Tuning the volume per atom of ScInN2 (P-4m2) by biaxial strain in the (001) plane

We search for the biaxial strain in the (001) plane that brings the volume per atom of ScInN2 (P-4m2) to 14.917 Å³ ± 0.008 Å³, using SevenNet-l3i5+D3(BJ) in SevenNet. Calculations are available only at -1, -0.5, 0, +0.5 and +1 %.

A first calculation at -0.5 % returns 14.832 Å³. Because stretching a crystal usually gives it more volume, a value that is too low points to 0 % as the next setting. That run gives 14.876 Å³. A straight line through the two latest results crosses the target at roughly +0.47 %. With +0.5 % as the nearest available setting, the run gives 14.916 Å³. With the result this close to 14.917 Å³, within the tolerance, no further runs are needed. The search took three runs.

Table of all runs in chronological order:

```
strain (%),volume per atom (Å³)
-0.5,14.832
0,14.876
0.5,14.916
```